# Crystals of space group F-43m: picking one by its volume per atom

Our task is to find, among 14 crystals of space group F-43m, a crystal with a volume per atom of 11.17 Å³, within 0.50 Å³. Each candidate gets its own optB88-vdW calculation in SIESTA.

We already know the mean atomic mass of every candidate, so we list it here:

```json
[
  {"candidate": "ZrSiO4", "mean atomic mass (u)": 31},
  {"candidate": "LiLu4ScS8", "mean atomic mass (u)": 72},
  {"candidate": "Li2GaPd", "mean atomic mass (u)": 48},
  {"candidate": "Li2GaPt", "mean atomic mass (u)": 70},
  {"candidate": "LiLu4GaS8", "mean atomic mass (u)": 74},
  {"candidate": "LiLu4AlS8", "mean atomic mass (u)": 71},
  {"candidate": "Li2GaRh", "mean atomic mass (u)": 47},
  {"candidate": "LiLu4InS8", "mean atomic mass (u)": 77},
  {"candidate": "Li2GaIr", "mean atomic mass (u)": 69},
  {"candidate": "ZnAl4CdO8", "mean atomic mass (u)": 30},
  {"candidate": "MgCuPdSn", "mean atomic mass (u)": 78},
  {"candidate": "MgAgPdSn", "mean atomic mass (u)": 89},
  {"candidate": "Li2GaAu", "mean atomic mass (u)": 70},
  {"candidate": "Zn2SeS", "mean atomic mass (u)": 60}
]
```

Among crystals of space group F-43m, a higher mean atomic mass mostly goes with a larger volume per atom, judging by earlier results. That guides our choice here.

First up is LiLu4InS8. It comes out at 24.03 Å³. That is too high, so we pick a crystal with a lower mean atomic mass: ZnAl4CdO8, at 30 u, which gives 10.41 Å³. Fitting a straight line to the last two results, we land at a mean atomic mass of roughly 33 u. Among those left, ZrSiO4 is closest with 31 u, and it gives 23.91 Å³. Here the search comes up empty. The rule and the data so far tell us to look for a mean atomic mass between 30 u and 31 u. We go through the remaining candidates, and none of them lies there. Of all the results, the value for ZnAl4CdO8, 10.41 Å³, comes nearest.